Among 9 crystals of three elements, we look for a maximum zone-centre phonon frequency without LO shift of 614.67 cm⁻¹ within 20.00 cm⁻¹, calculating one candidate after another with PBE in VASP.

For each candidate, the mean nearest-neighbour distance is known from earlier calculations and is shown below.

```
candidate,structure,mean nearest-neighbour distance (Å)
Li5InP,P4/mmm,2.6206
SnPbO3,Amm2,2.1275
Rb2SnCl6,Fm-3m,2.7423
Li2PdO2,Immm,1.9707
K2NaCl3,P-3m1,3.0438
NiCuTe2,P-3m1,2.6804
Li4FeF7,F-43m,1.8605
TiSnO4,Pnc2,1.9281
Sn2SeS,R-3m,2.9580
```

Among crystals of three elements, a larger mean nearest-neighbour distance has mostly gone with a lower maximum zone-centre phonon frequency without LO shift in earlier results, and the search uses this as a guide.

The first result, for TiSnO4, is 751.85 cm⁻¹. The result exceeds the target. We move to a larger mean nearest-neighbour distance and take SnPbO3 (2.1275 Å), which yields 605.95 cm⁻¹. With this, the crystal that was looked for is found.